The volume per atom of RuMo (WC type) as a function of biaxial strain in the (0001) plane, with a search for a target value

For RuMo (WC type), I want the biaxial strain in the (0001) plane that puts the volume per atom at 14.50 Å³, within 0.02 Å³. The runs use PET-MAD-S 1.6 in UPET 0.3.1. I can give results for -0.8, 0, +0.8 and +1.6 % only, since these are the settings at which runs are possible.

The run at +0.8 % comes first and gives 14.75 Å³. So far the result is too high, and stretching a crystal usually gives it more volume. I therefore tried 0 % next and got 14.61 Å³. A straight line through the last two runs reaches the target at about -0.63 %. The nearest available setting is -0.8 %, which gives 14.49 Å³. That is close enough to the target of 14.50 Å³, and the search ends here.